### Finding the biaxial strain in the (0001) plane at which AlInP2 (R3m) reaches a target volume per atom

The aim here is to find the biaxial strain in the (0001) plane at which the volume per atom of AlInP2 (R3m) equals 23.04 Å³ to within 0.09 Å³. The calculations use GFN1-xTB as implemented in tblite 0.8.0. Calculations are available only at -4.5, -3, -1.5 and 0 %.

The search starts at 0 %, where the result is 23.79 Å³. It is known that stretching a crystal usually gives it more volume. Given a result that is too high, the search continued with −3 %, which gave 22.87 Å³. The runs at −3 % and 0 % fall on either side of the target. A run at −1.5 %, between the two, gives 23.33 Å³. The search ends without a suitable setting. The target 23.04 Å³ lies between the results for the neighbouring settings −3 % and −1.5 %, but neither falls within the tolerance. The closest is −3 %, with 22.87 Å³, and a straight line between the two results reaches the target at about −2.4 %.